# Finding the biaxial strain in the (100) plane that gives Mg3BN3 (P4/mmm) a chosen density

The task is to find the biaxial strain in the (100) plane at which Mg3BN3 (P4/mmm) has a density of 2.774 g/cm³, within 0.006 g/cm³, using HSE06 in VASP. Calculations are available only at -0.75, 0, +0.75 and +1.5 %.

The search starts at 0 %, which gives 2.808 g/cm³.

The value so far is too high. Since stretching a crystal usually lowers its density, the next setting is +1.5 %, which gives 2.735 g/cm³.

By a straight line through the last two points the target lies at about +0.70 %. The run at +0.75 %, nearest to it, gives 2.771 g/cm³.

This meets the target of 2.774 g/cm³ within the tolerance after three runs.